We wish to identify which of 13 crystals of space group P-6m2 comes within 0.40 g/cm³ of a density of 4.51 g/cm³. Each candidate is calculated separately in Quantum ESPRESSO with PBEsol.

The table below gives the mean atomic mass of each candidate, which is known in advance.

```
candidate,mean atomic mass (u)
Sc2AlBiO6,42.2
Hf2WMoN4,86.6
ZrTa4N5,88.5
TiWN2,64.9
Sc2GaN3,33.6
La2Be3As4,67.2
ZrTiMoC,61.8
V3Pt2Re3,137.7
Ta2WCN2,97.6
La2AlGaNi8,70.3
NiPtRu2,114.0
HfTiGe2,92.9
Nb5MoN6,53.7
```

Earlier results for crystals of space group P-6m2 show that those with a higher mean atomic mass mostly have a higher density. We use this trend to guide our choice. We begin with Sc2AlBiO6. Its density comes out as 5.48 g/cm³. Because this is too high, the next run is for Sc2GaN3, a crystal with a lower mean atomic mass (33.6 u). It yields 4.49 g/cm³. This is the crystal we were looking for, and the search ends here after two runs.